## Crystals that contain caesium screened for a wanted volume per atom

We searched 15 crystals that contain caesium for one with a volume per atom of 24.55 Å³, within 0.80 Å³. Each candidate was calculated in turn with PBEsol in GPAW 26.7.0. Below, the candidates are listed with their known mean atomic mass.

```
candidate,mean atomic mass (u)
CsKZnSe2 (P-4m2),79
CsBr (CsCl type),106
CsSrCl3 (Cmcm),65
Cs2GaCuCl6 (Fm-3m),61
CsSnIBr2 (P4/mmm),108
Cs2TlWF6 (Fm-3m),77
Cs3AgCl4 (Pm-3m),81
CsSi (Cmcm),80
CsKSe3 (Cm),82
Cs4LiFeBr8 (P4/mmm),88
CsO2 (I4/mmm),55
Cs4WSnCl12 (P4/mmm),70
Cs2AuAsI6 (Fm-3m),130
CsSnBr3 (cubic perovskite),98
Cs2SnPbI6 (P4/m),135
```

Earlier results for crystals that contain caesium show that those with a higher mean atomic mass mostly have a larger volume per atom. We used this to guide the choice. The first candidate is Cs4LiFeBr8. Its volume per atom is 42.59 Å³. The value is too high. The next candidate, CsO2, has a lower mean atomic mass of 55 u and gives 22.25 Å³. A straight line through the last two results points to a mean atomic mass near 59 u. The nearest candidate left is Cs2GaCuCl6 (61 u), and it gives 24.15 Å³. It is therefore the crystal we were looking for. The search took three runs.